The aim of this search is to identify, among 9 sheets that contain gallium, one whose minimum direct gap equals 0.996 eV to within 0.060 eV. Each candidate was calculated individually with VASP at the PBEsol level.

For reference, the values of mean nearest-neighbour distance obtained in earlier calculations are summarised below for all candidates.

| candidate | mean nearest-neighbour distance (Å) |
|---|---|
| GaIn2Bi3Te3Se6 | 2.8026 |
| AlGaO3 | 1.8216 |
| GaN | 1.8358 |
| Al3GaIn2Te3Se6 | 2.5240 |
| Al3GaIn2S9 | 2.3516 |
| GaBiS3 | 2.4439 |
| GaIn2Sb3Te3Se6 | 2.7792 |
| GaBCO | 1.7535 |
| GaIn2As3Te3Se6 | 2.6805 |

For sheets that contain gallium, earlier calculations indicate that the minimum direct gap is mostly smaller where the mean nearest-neighbour distance is larger. This relation informed the order in which candidates were examined.

The calculation for AlGaO3, the first candidate, gives 2.254 eV. This is too high, so a crystal with a larger mean nearest-neighbour distance was chosen next: Al3GaIn2Te3Se6, with a mean nearest-neighbour distance of 2.5240 Å. It gives 1.034 eV. This crystal meets the requirement, and no further candidates were examined.